At which thickness of a film with (001) faces does the band gap of SiO2 (P4_12_12) come to 3.71 eV, within 0.01 eV? Runs with PBE in GPAW 26.7.0 were made to find out. The set of settings was fixed in advance at 7.1, 8.8, 10.6 and 12.4 Å, so runs could be made at these values only.

A first run at 7.1 Å gave 3.59 eV. After the first run at an extreme setting gave a value that was too low, the search was limited to settings on one side. The result for 8.8 Å was 3.64 eV. The right way, but not far enough: a run at 10.6 Å, further along, gave 3.71 eV. This was close enough to 3.71 eV, and the search was closed after three runs.